Screening crystals of space group C2 that contain oxygen for a given mean nearest-neighbour distance

Using MACE with MACE-MPA-0, the mean nearest-neighbour distance is calculated for candidates from 9 crystals of space group C2 that contain oxygen, one at a time, until one reaches 1.91 Å within 0.02 Å. The candidates, with their previously known mean atomic masses, are these:

| candidate | mean atomic mass (u) |
|---|---|
| CsTlBi2O4 | 102.4 |
| HfSiO4 | 45.1 |
| CaCo2Si4O12 | 24.3 |
| Al2In2S5O | 46.0 |
| HfSn3O8 | 55.2 |
| CaZrNb2O8 | 37.1 |
| ScGaSi2O7 | 25.7 |
| BaZn3Pb2O6 | 70.3 |
| InB3O6 | 24.3 |

In earlier work on crystals of space group C2 that contain oxygen, those with a higher mean atomic mass were mostly found to have a larger mean nearest-neighbour distance. Candidates are picked with this in mind. A first calculation, for ScGaSi2O7, returns 1.71 Å. With the value below the target, a candidate with a higher mean atomic mass is needed, and Al2In2S5O (46.0 u) gives 2.28 Å. Drawing a straight line through the two latest results gives a mean atomic mass of about 32.8 u. CaZrNb2O8, with 37.1 u, is the nearest of those remaining and gives 1.97 Å. On the basis of the search rule and the values obtained, the required mean atomic mass lies between 25.7 u and 37.1 u. None of the candidates not yet calculated has a mean atomic mass in this interval, and the search therefore stops here. The nearest value obtained was 1.97 Å, for CaZrNb2O8.